# Search over share of B replaced by C for a target lattice parameter a of LuYIr6B4 (P6/mmm)

The target is a lattice parameter a of 5.4170 Å for LuYIr6B4 (P6/mmm), with a tolerance of 0.0020 Å. The setting varied is share of B replaced by C, and each point is calculated with RPBE in VASP. Only 0, 25, 50, 75 and 100 % can be used as settings for the runs.

The search begins at 50 %, with a result of 5.4203 Å. This is too high, and one run does not show which way to go. A second run at 0 % gives 5.4518 Å. The step went the wrong way, so we try the other side, at 75 %, and obtain 5.4111 Å. Between the neighbouring settings 50 % and 75 %, the result crosses 5.4170 Å, but neither setting lands within the tolerance. The nearest result is 5.4203 Å, at 50 %. Interpolating linearly between the two gives about 59 % for the target.